The question now is which of 11 crystals that contain sulfur has a maximum zone-centre phonon frequency without LO shift of 259 cm⁻¹, to within 20 cm⁻¹. I calculate the maximum zone-centre phonon frequency without LO shift with PET-OMat-S in UPET, one candidate at a time. From earlier calculations I already know the mean nearest-neighbour distance of each candidate:

```
candidate          mean nearest-neighbour distance (Å)
Be2Cd3S5 (R3m)                                   2.290
MnCu3Se2S2 (Cmm2)                                2.265
Zn2Cd3HgS6 (Cm)                                  2.448
LiGaSeS (Pmn2_1)                                 2.355
HgSnS2 (P-4m2)                                   2.674
Cu4As2S (P4/mmm)                                 2.452
Ga2S3 (R-3c)                                     2.418
K8SeS3 (Pm-3m)                                   3.255
PrMnSO2 (P4/mmm)                                 2.247
Sc2CS (P3m1)                                     2.214
Zn3Cd3SeS5 (P3m1)                                2.422
```

I rely on a pattern seen earlier for crystals that contain sulfur: those with a larger mean nearest-neighbour distance mostly show a lower maximum zone-centre phonon frequency without LO shift.

Starting with K8SeS3, I get 166 cm⁻¹. Too low, then. I move to HgSnS2, whose mean nearest-neighbour distance is smaller at 2.674 Å, and get 208 cm⁻¹. The value falls short, so I look for a smaller mean nearest-neighbour distance and pick Cu4As2S, at 2.452 Å. Its result is 228 cm⁻¹. The result is too low. The next candidate should have a smaller mean nearest-neighbour distance, so I take Ga2S3, with 2.418 Å, and obtain 342 cm⁻¹. That is too high, so I turn to a crystal with a larger mean nearest-neighbour distance: Zn2Cd3HgS6, at 2.448 Å. It gives 297 cm⁻¹. I was aiming for 259 cm⁻¹. By the guiding rule and what I have computed, the mean nearest-neighbour distance of the crystal I am after should lie between 2.448 Å and 2.452 Å. None of the remaining candidates sits in that interval, so I end the search. The closest was Cu4As2S, at 228 cm⁻¹.